In this exercise we look among 12 crystals of the CdI2 type for one with a lattice parameter a of 3.548 Å, within 0.080 Å. The lattice parameter a is calculated for one candidate at a time with LDA in VASP 6.6.1.

The mean atomic mass of every candidate is known in advance and is given in the following table.

| candidate | mean atomic mass (u) |
|---|---|
| Ta2W | 182 |
| TiS2 | 37 |
| TiW2 | 139 |
| MnNi2 | 57 |
| AsTe2 | 110 |
| Ag2O | 77 |
| BeCl2 | 27 |
| NiIr2 | 148 |
| PtS2 | 86 |
| WMo2 | 125 |
| Co2Pd | 75 |
| MnFe2 | 56 |

The choice of candidates is guided by earlier results for crystals of the CdI2 type, in which a higher mean atomic mass mostly comes with a larger lattice parameter a.

As a first candidate we take BeCl2, which gives 3.192 Å. Because the value is below the target, we look for a higher mean atomic mass and take MnFe2 (56 u). Its result is 2.401 Å. Contrary to the rule of thumb, MnFe2 takes us further from the target. Clearly the mean atomic mass does not decide everything, and the search goes on. Since we are below the target, the next candidate should have a higher mean atomic mass. We choose AsTe2, whose mean atomic mass is 110 u, and get 4.129 Å. A straight line through the last two results puts the target at a mean atomic mass of about 92 u. Nearest remaining: PtS2 (86 u), which gives 3.566 Å. The search among the crystals is complete, since this one meets the target of 3.548 Å.